## Finding the pressure that gives GeSn (I-4m2) a chosen lattice parameter c

At what pressure does the lattice parameter c of GeSn (I-4m2) come to 2.9576 Å, within 0.0040 Å? I answered this with PBEsol calculations in VASP 6.6.1. Because the available runs cover just 0, 2, 4 and 6 GPa, the question can only be answered to the resolution of these settings.

At 0 GPa, the first calculation gives 3.0417 Å. It is known that pressure usually shortens the lattice parameters. As the result up to this point was too high, this pointed towards 4 GPa, which gave 2.9827 Å. A linear estimate based on the last two runs gives about 5.7 GPa. The nearest available setting is 6 GPa, and there the result is 2.9586 Å. The result is within the tolerance of the target, so the search finished after three runs.